# Selecting a crystal by density from crystals that contain osmium

Which of 15 crystals that contain osmium has a density of 6.2 g/cm³, within 0.3 g/cm³? The density is calculated with MACE-MPA-0 in MACE 0.3.16, one candidate at a time.

For each candidate, the mean atomic mass is already available:

| candidate | mean atomic mass (u) |
|---|---|
| PrOs4P12 (Im-3) | 75 |
| BaSrOsO4 (I4mm) | 68 |
| Li2NbOsO6 (R3) | 39 |
| MgOsO3 (R-3) | 53 |
| OsS2 (Pa-3) | 85 |
| Os4GeSn3 (R3) | 149 |
| PtOsO4 (Cmmm) | 75 |
| Sr2GaOsO6 (Fm-3m) | 53 |
| Ba2CaOsO6 (Fm-3m) | 60 |
| LaOs2Si2 (I4/mmm) | 115 |
| LiMgOs2O6 (R32) | 51 |
| Li2NbOsO6 (R-3) | 39 |
| ZnOsO4 (P2/c) | 53 |
| ZrOs (CsCl type) | 141 |
| LaOs4P12 (Im-3) | 75 |

For crystals that contain osmium, earlier results link a higher mean atomic mass to a higher density in most cases. The choice of the next candidate follows this trend.

1. The search starts with Ba2CaOsO6, which gives 6.6 g/cm³.
2. The value is too high. With a lower mean atomic mass of 53 u, MgOsO3 is next and gives 8.2 g/cm³.
3. For MgOsO3, the result moved the wrong way. The mean atomic mass is therefore not the only guide. To lower the result, a crystal with a lower mean atomic mass is taken: Li2NbOsO6 (R3) (39 u). Its result is 6.1 g/cm³.

This crystal meets the target of 6.2 g/cm³ within the tolerance and is the one that was looked for.